Among 12 crystals that contain hafnium, one with a formation energy of -2.98 eV/atom, to within 0.07 eV/atom, is sought. Each candidate is calculated in turn with PBEsol in GPAW. For each candidate, the mean atomic mass is known in advance:

| candidate | mean atomic mass (u) |
|---|---|
| HfTiTa2Si8 (P2) | 67.7 |
| LuY3Zr4Hf8 (P-6m2) | 139.7 |
| HfRu (CsCl type) | 139.8 |
| Hf2MoC3 (P6_3mc) | 81.5 |
| HfAgSi2 (P4/nmm) | 85.6 |
| HfAlN (Pmn2_1) | 73.2 |
| Zr5Hf3C2N6 (Pm) | 68.7 |
| HfTiN (Cmmm) | 80.1 |
| ZrHfTa2O8 (Pm) | 63.3 |
| ScHf5 (P-62m) | 156.2 |
| HfMoSiN (R3m) | 79.1 |
| ZrHf2CN2 (Imm2) | 81.4 |

Earlier data on crystals that contain hafnium show that the formation energy is mostly higher where the mean atomic mass is higher. This holds for crystals that contain hafnium and directs the search. For Zr5Hf3C2N6, the first candidate, the formation energy comes out as -1.72 eV/atom. With the value too high, the next candidate is ZrHfTa2O8, with a lower mean atomic mass (63.3 u). It yields -3.00 eV/atom. The search ends with this crystal, which meets the target of -2.98 eV/atom after two runs.